Tuning the minimum direct gap of MgPb2SeS2 (P-3m1) by biaxial strain in the (0001) plane

The biaxial strain in the (0001) plane is varied until the calculated minimum direct gap of MgPb2SeS2 (P-3m1) comes within 0.01 eV of 0.60 eV. All runs use PBEsol in GPAW. The admissible settings for a run are limited to 0, +1, +2 and +3 %.

At 0 %, the first run yields 0.65 eV.

At the limit of the range the value obtained was higher than required. The search therefore moves inward to +1 %, for which the calculation gives 0.60 eV.

As this is within the tolerance of the target value, no further runs were made. The search required two runs.